Pressure as a control on the lattice parameter a of HfN (rock salt)

The question here concerns HfN (rock salt): for what pressure is its lattice parameter a equal to 4.5029 Å, within 0.0020 Å? I address it with MACE-MPA-0, as implemented in MACE 0.3.16. Calculations are available only at the following settings: 0, 1.5, 3 and 6 GPa.

The run at 1.5 GPa, with which I began, gives 4.5257 Å. The value so far is too high. Since pressure usually shortens the lattice parameters, I move to 6 GPa, which gives 4.5034 Å. With this result inside the tolerance, no further runs are needed. The search took two runs.